The target is a minimum direct gap of 1.267 eV for W3MoS8 (P-6m2), within 0.030 eV, and the variable to adjust is the biaxial strain in the (0001) plane. Each run was a calculation with GFN1-xTB in tblite. In practice, runs were possible at the following settings and no others: -4.5, -3, -1.5 and 0 %.

Starting at 0 % gives a value of 1.075 eV. The first run used the setting at one end of the available range, and the value it gave was too low. This meant that only the settings on one side of it were left to try, so the next run used -1.5 %, which gave 1.277 eV. This is close enough to 1.267 eV to meet the tolerance, and so the search ended. If the runs are interpolated, a value of exactly 1.267 eV would occur at roughly -1.43 %.